On the share of K replaced by Cs required for a chosen lattice parameter a in KBr (rock salt)

This study identifies, by calculation, the share of K replaced by Cs required for the lattice parameter a of KBr (rock salt) to equal 6.5685 Å within 0.0300 Å. All runs use PET-OMAD-S as implemented in UPET. Runs are available exclusively at 0, 25, 50, 75 and 100 %, and no intermediate settings were examined.

Starting at 75 %, we obtain 7.0732 Å. As the result lies above the target and the direction of change is not yet known, a second calculation is carried out at 50 %. It gives 6.9386 Å. The last step went the right way but stopped short of the target, so 25 % is tried next, returning 6.7722 Å. Although the last step approached the target, it fell short, so a run further on, at 0 %, is made. This yields 6.5490 Å. Agreement with 6.5685 Å is thus achieved within the tolerance, concluding the search after four runs.